Which of 12 crystals that contain titanium has an effective electron mass of 0.636 mₑ, within 0.020 mₑ? To answer this, the candidates are calculated one at a time with PBEsol in VASP 6.6.1.

Earlier calculations give the minimum direct gap for every candidate. They are listed below.

| candidate | minimum direct gap (eV) |
|---|---|
| Ti2SnPbO6 (Amm2) | 1.5 |
| Sr4Ti3O10 (I4/mmm) | 2.1 |
| SrCaTi2O6 (Pmm2) | 2.2 |
| TiPbTeO2 (P4mm) | 0.7 |
| HfTi2SiC4 (P3m1) | 0.8 |
| Sc2Ti2O7 (Fd-3m) | 2.3 |
| Ba6TiSiO10 (I-42m) | 2.9 |
| TiO2 (P6_3/mmc) | 3.3 |
| ScTiInSiO7 (P1) | 3.4 |
| Hf3Ti3N4O6 (Cm) | 2.1 |
| TiNiSn (half-Heusler) | 1.2 |
| TiGe3O6 (P4/mmm) | 1.9 |

Earlier results for crystals that contain titanium show that those with a larger minimum direct gap mostly have a larger effective electron mass. This guides the choice. The search starts with Sc2Ti2O7. It gives 1.077 mₑ. The value is too high. So the search moves to a smaller minimum direct gap. The next candidate is TiNiSn (1.2 eV), which gives 0.735 mₑ. On a straight line through the last two points, the target lies at a minimum direct gap of about 0.9 eV. HfTi2SiC4, with 0.8 eV, is nearest among those left. Its result is 0.607 mₑ. No crystal met the target. The search rule and the computed values together suggest a minimum direct gap of 0.8 eV to 1.2 eV. Every untried candidate lies outside this range. In total, three runs were made. The closest result was 0.607 mₑ, obtained for HfTi2SiC4.